The search seeks, among 10 crystals that contain manganese, one with a net spin moment per atom of 1.840 μB to within 0.060 μB, calculating each candidate in turn with PBE in VASP 6.6.1. Earlier calculations provide the mean nearest-neighbour distance for every candidate, as shown below.

```
candidate   structure  mean nearest-neighbour distance (Å)
MnPd2Ru          Pmmm                                2.708
Mn2FeSn       Heusler                                2.661
Sr2MnSnO6       P-3m1                                2.081
CsLuMn2O6       P-6m2                                2.089
Mn3Fe5          Im-3m                                2.437
MnFePdPt         Pmmm                                2.692
MgMn2Ir          Ama2                                2.689
MnFe3Ni2B6       Amm2                                1.969
MnCo4Ni3        P-4m2                                2.477
Ba2MnSnO6      P4/mmm                                2.165
```

In earlier results for crystals that contain manganese, those with a larger mean nearest-neighbour distance mostly showed a larger net spin moment per atom. Candidates are chosen with this in mind.

Calculation begins with MnFe3Ni2B6, whose net spin moment per atom is 0.520 μB. Since the value is too low, MnCo4Ni3 follows, with its larger mean nearest-neighbour distance of 2.477 Å. The result is 1.422 μB. Too low, so the search turns to a larger mean nearest-neighbour distance, choosing MgMn2Ir (2.689 Å), which gives 1.879 μB. The search ends here, as this crystal fulfils the requirement.